## Matching a target effective electron mass among crystals that contain lead

To identify which of 15 crystals that contain lead has an effective electron mass of 0.848 mₑ within 0.030 mₑ, we calculate the candidates one at a time with SCAN in VASP 6.6.1. The calculations start from structures relaxed with r2SCAN.

Earlier calculations provide the band gap for every candidate, as the following table shows.

| candidate | band gap (eV) |
|---|---|
| Sn9Pb3O16 (C222) | 0.41 |
| Cu2PbO2 (C2/c) | 0.77 |
| Zr2SnPb3O9 (Cm) | 3.36 |
| Ge3PbO8 (C2/m) | 0.83 |
| CaSn2PbO6 (I-42m) | 2.24 |
| BaHfSnPbO6 (P4/mmm) | 2.68 |
| SiGePbO6 (P2) | 2.03 |
| MgPb2TeSe2 (I4/mmm) | 0.64 |
| BaHfSnPbO6 (P4mm) | 3.07 |
| ZrHfSnPb3O9 (Pm) | 3.10 |
| SrZr2PbO6 (P4/mmm) | 3.39 |
| BaHf2PbO6 (P4/mmm) | 3.78 |
| CaHf2PbO6 (I-42m) | 3.76 |
| Si3Ge2PbN8 (Pm) | 1.73 |
| SrTi2PbO6 (Amm2) | 2.73 |

In earlier results for crystals that contain lead, the effective electron mass is mostly larger where the band gap is larger. This guides which candidate we examine next.

The first candidate, Zr2SnPb3O9, gives 0.371 mₑ. Being below the target, this points to a crystal with a larger band gap, and BaHf2PbO6, at 3.78 eV, yields 0.840 mₑ. This crystal therefore matches the target of 0.848 mₑ, and the search stops after two runs.